This report tracks a search: we vary the biaxial strain in the (110) plane for BaTiO3 (P4mm) until its band gap reaches 2.26 eV within 0.01 eV, calculating with r2SCAN in Quantum ESPRESSO. These calculations start from structures that we relax beforehand with PBE. We restrict the search to 0, +1, +2 and +3 %, since the setup allows runs at these settings only.

We start at 0 % and get 2.29 eV. At the outermost setting the first run gives a value that is too high. The remaining candidates all lie on one side, and the next run, with +1 %, gives 2.27 eV. That meets the tolerance, and the search for 2.26 eV ends here.